## Data on LiNbNCl (P-6m2): biaxial strain in the (0001) plane and the resulting volume per atom

Runs with PBE+D3(BJ) in VASP 6.6.1 are used to find the biaxial strain in the (0001) plane at which LiNbNCl (P-6m2) has a volume per atom of 13.187 Å³, to within 0.030 Å³. Calculations are available only at the following settings: 0, +0.8, +1.6 and +2.4 %.

The first setting tried is 0 %, and the value there is 12.644 Å³. Because stretching a crystal usually gives it more volume, a value that is too low points the search towards +0.8 %, where the result is 12.826 Å³. A linear estimate based on the last two runs gives about +2.39 %. Taking the nearest available setting, +2.4 %, the result is 13.193 Å³. This is within the tolerance, and the search ends after three runs.